Finding the biaxial strain in the (0001) plane that gives HfS2 (CdI2 type) a chosen volume per atom

We want to find the biaxial strain in the (0001) plane at which HfS2 (CdI2 type) has a volume per atom of 22.291 Å³, with a tolerance of 0.100 Å³. To do this, we run PBE+D3(BJ) calculations in GPAW at several settings. The available settings are -1.5, 0, +1.5 and +3 %. Any answer therefore has to be one of these values.

We begin at −1.5 % and obtain 21.034 Å³. The result so far is too low. Since stretching a crystal usually gives it more volume, the next setting should lie on the side that corrects this, so we ran 0 %, which gave 21.559 Å³.

From a linear estimate based on the last two runs, about +2.1 % should reach the target. The closest setting available is +1.5 %, giving 22.073 Å³. We are closer but not there yet. Continuing in the same direction to +3 %, we find 22.573 Å³. The target of 22.291 Å³ falls between the results of the neighbouring settings +1.5 % and +3 %. Because neither result is within the tolerance and there is nothing in between to try, the search ends here. The closest result, 22.073 Å³, comes from +1.5 %. A straight-line estimate between the two gives about +2.2 %.

The table below lists every run described above, in the order in which it was made.

```
strain (%)  volume per atom (Å³)
−1.5                      21.034
0                         21.559
1.5                       22.073
3                         22.573
```